Target: a lattice parameter c of 12.9937 Å (tolerance 0.0200 Å) for Zn3CdSe2S2 (P3m1), to be reached by adjusting the pressure. Method PBE, code unnamed. No settings other than 0, 2, 4, 6 and 8 GPa can be run.

Run 1, at 0 GPa: 13.3157 Å.

The current value is too high. Since pressure usually shortens the lattice parameters, the next run uses 2 GPa, which gives 13.1964 Å.

A straight line through the last two runs reaches the target at about 5.4 GPa. The nearest available setting is 6 GPa, which gives 13.0064 Å.

This matches the target within tolerance. Three runs in total.

The runs are summarized below in the order in which they were performed.

\begin{tabular}{lr}
\hline
pressure (GPa) & c (Å) \\
\hline
0 & 13.3157 \\
2 & 13.1964 \\
6 & 13.0064 \\
\hline
\end{tabular}